This search looks through 16 crystals of space group R32 for a density of 3.212 g/cm³, within 0.300 g/cm³. I ran PBE calculations in CP2K 2026.2 for one candidate after another.

Below, each candidate is shown with its mean atomic mass, known in advance.

| candidate | mean atomic mass (u) |
|---|---|
| IrRu5 | 116.3 |
| AlBiO3 | 56.8 |
| Hf2ZnHgO6 | 71.9 |
| CO2 | 14.7 |
| Sr2SiCO6 | 31.1 |
| Cr3Mo3Si2 | 62.5 |
| KLiNb2S6 | 42.4 |
| Si5Sn | 43.2 |
| LuGaO3 | 58.5 |
| LiTa2AgO6 | 57.3 |
| LuAlO3 | 50.0 |
| Ta2CuAgO6 | 62.9 |
| Ni3S2 | 48.0 |
| BaZrAl2O6 | 37.9 |
| LuInO3 | 67.6 |
| Lu2Mg | 124.7 |

Earlier results for crystals of space group R32 show that those with a higher mean atomic mass mostly have a higher density. I use this to guide the choice. I began with Ta2CuAgO6, whose density I calculated as 8.918 g/cm³. The result is above the target. Next came CO2, with a lower mean atomic mass of 14.7 u, which gave 2.588 g/cm³. A straight line through the last two results puts the target at a mean atomic mass of about 19.5 u. Of the remaining candidates, Sr2SiCO6 comes nearest (31.1 u), and it gave 3.219 g/cm³. That matches the target of 3.212 g/cm³ within the tolerance, so this is the crystal I was after.